We search 11 crystals of three elements for one with a density of 12.5 g/cm³ (to within 0.3 g/cm³), calculating candidates one by one with SevenNet-l3i5 in SevenNet.

Each candidate's mean atomic mass is already available, as shown below.

```
candidate,structure,mean atomic mass (u)
Sr3SnO,Pm-3m,79.5
LaAl2B,P6_222,50.9
Co2NiPt,Amm2,92.9
Dy2CF2,P-3m1,75.0
ZrAl6W,C2/m,54.6
TiNb3Se8,C2/m,79.9
B4AsP3,Amm2,26.4
Fe2Pd3Pt3,P4mm,127.0
Zn4Te3S,P-43m,84.5
TiMoC,P3m1,51.9
Ti2CN,R-3m,30.4
```

Earlier results for crystals of three elements show that those with a higher mean atomic mass mostly have a higher density, which guides our choice among them.

Our first calculation, for Dy2CF2, yields 8.3 g/cm³. The value is too low, and Co2NiPt, having a higher mean atomic mass of 92.9 u, is therefore examined. It gives 12.7 g/cm³. That matches the target of 12.5 g/cm³, so this is the crystal sought.